Selection among crystals that contain arsenic by effective electron mass

This section searches 15 crystals that contain arsenic for an effective electron mass of 0.85 mₑ within 0.03 mₑ, calculating one candidate after another with PBE in GPAW.

The table lists the band gap of each candidate as obtained in earlier calculations.

```
candidate    structure  band gap (eV)
Li2Zn2AsP          R3m            0.9
Tl9Sb2AsS9        P3m1            1.5
CsAsH2O4        P2_1/m            3.8
Li6AsP           P-6m2            0.6
Ga3AlAs4          P3m1            0.4
Al12SbAsP10       Amm2            0.9
CsTlAs2F12         P-1            4.8
Al6AsP5           P3m1            1.6
Al2Ga2SbAs3         Cm            0.4
Mg2SiSnAs4          C2            0.8
AgAuAs2O6         C2/c            1.7
Cs4Sb3AsP2          Cm            0.5
In2BAsP2          Imm2            0.3
AlIn2AsP2        I-4m2            0.7
SbAsO5            C2/c            1.9
```

Earlier results for crystals that contain arsenic show that those with a larger band gap mostly have a larger effective electron mass. This guides the choice of the next candidate. Starting with Cs4Sb3AsP2, the calculated effective electron mass is 0.66 mₑ. Too low. Next: Tl9Sb2AsS9, with a larger band gap (1.5 eV). Result: 0.56 mₑ. The result for Tl9Sb2AsS9 does not follow the rule of thumb and moves away from the target. The band gap alone does not govern the outcome. The search continues. Since the value lies below the target, AgAuAs2O6 is chosen for its larger band gap of 1.7 eV. It yields 0.84 mₑ. With this result the crystal matches the target of 0.85 mₑ within the tolerance, and the search stops.